Search log for Y2ScInN4 (I4/mmm): which biaxial strain in the (110) plane gives a strain normal to the plane of 0.62 %, with a tolerance of 0.10 %? Each point is a PBE calculation in the unnamed plane-wave code. Of all possible settings, only -2, -1, +1 and +2 % can be used in a run.

At +2 %, the first calculation returns -1.00 %. With the value too low and the fact that a crystal that is stretched in a plane usually gets thinner across it, +1 % is the next setting to run. It yields -0.52 %. The target should fall at about -1.4 %, going by a straight line through the last two runs. -1 % is the nearest available choice and gives 0.56 %. This meets the tolerance. Search finished.

For reference, here are the runs above in the sequence they were carried out.

```
strain (%),normal strain (%)
2,-1.00
1,-0.52
-1,0.56
```